**Progress on screening crystals that contain tin by effective electron mass**

We have 12 crystals that contain tin and want one whose effective electron mass is 0.530 mₑ, give or take 0.020 mₑ. The effective electron mass is calculated with PBEsol in CP2K, one candidate at a time.

For each candidate, the band gap is known from calculations done before. The values are:

```
candidate,structure,band gap (eV)
Si3SnO8,C2,3.549
ZrSnO3,P4mm,1.362
La2MgSnO6,P4/mmm,2.867
CaSn2PbO6,P4mm,1.143
RbLaSn2O6,P4/mmm,0.768
SrSc2SnO6,R32,1.482
SiGeSn2O8,Pm,0.911
Ti3SnS8,P-4,1.270
Hf2GeSnO8,P2/m,1.718
ZrSi2SnO8,Immm,2.251
SnSbClO2,Cmcm,1.287
SiSnN2O,Cc,2.183
```

For crystals that contain tin, past results suggest that a larger effective electron mass usually comes with a larger band gap. We pick candidates with that in mind.

We began with SnSbClO2, whose effective electron mass comes out at 0.286 mₑ.

The result is below the target, so the next pick has a larger band gap. That is Hf2GeSnO8, with 1.718 eV, and it gives 0.323 mₑ.

To bring the value up to the target, we chose a crystal with a larger band gap, namely SiSnN2O at 2.183 eV. The result is 0.407 mₑ.

A linear estimate from the last two results points to a band gap near 2.864 eV. The nearest remaining candidate is La2MgSnO6 (2.867 eV), which gives 0.541 mₑ.

This crystal meets the target of 0.530 mₑ, which completes the search.